Finding the strain along [0001] under uniaxial stress that gives AlGaIn2O6 (P-6m2) a chosen minimum direct gap

The minimum direct gap of AlGaIn2O6 (P-6m2) is to be brought to 1.87 eV, within 0.01 eV, by choosing the strain along [0001] under uniaxial stress. PBE calculations in VASP are used. Runs can be made at 0, +1, +2 and +3 % only.

The first run, at 0 %, gives 1.92 eV.

A result that is too high at an extreme setting leaves settings on one side only. The search therefore continued with +1 %. This run gave 1.88 eV. The result lies within the tolerance. No further runs were needed.